Matching the transverse speed of sound to a target across crystals that contain calcium

Among 11 crystals that contain calcium, which reaches a transverse speed of sound of 2.288 km/s to within 0.090 km/s? VASP 6.6.1 calculations with r2SCAN, one candidate at a time, will tell. Already available for every candidate is its mean atomic mass:

| candidate | mean atomic mass (u) |
|---|---|
| Ca2NbAlO6 (Fm-3m) | 29.6 |
| CaMgInAgSe4 (I-4) | 75.4 |
| CaS (rock salt) | 36.1 |
| CaPb3F8 (Pm-3m) | 67.8 |
| CaMg2Sb2 (P-3m1) | 66.4 |
| CaCl2 (Pnnm) | 37.0 |
| CaMg3Se4 (Pm-3m) | 53.6 |
| CaPt2 (cubic Laves) | 143.4 |
| CaSn3 (Cu3Au type) | 99.1 |
| CaNi2 (cubic Laves) | 52.5 |
| CaPd2 (cubic Laves) | 84.3 |

The mean atomic mass serves as a guide here, since earlier results for crystals that contain calcium show that a higher mean atomic mass mostly comes with a lower transverse speed of sound.

CaMg2Sb2 comes first and gives 2.754 km/s.

Above the target. Next is CaPd2, whose mean atomic mass is higher at 84.3 u, with a result of 2.323 km/s.

This is the crystal that was looked for. Total: two runs.